Finding the strain along [100] under uniaxial stress that gives NbAs2 (C2/m) a chosen volume per atom

For NbAs2 (C2/m), a volume per atom of 17.67 Å³ is targeted, with a tolerance of 0.01 Å³. The strain along [100] under uniaxial stress is varied, and each setting is calculated with PBEsol in VASP 6.6.1. The calculations are available only at the following settings: -0.5, 0, +0.5 and +1 %.

The search begins at 0 %, which gives 17.72 Å³. The last result was too high. The correction follows from the fact that stretching a crystal usually gives it more volume. The next run was made at -0.5 %. This gave 17.67 Å³. With this result, the target of 17.67 Å³ is met within the tolerance. The search is complete.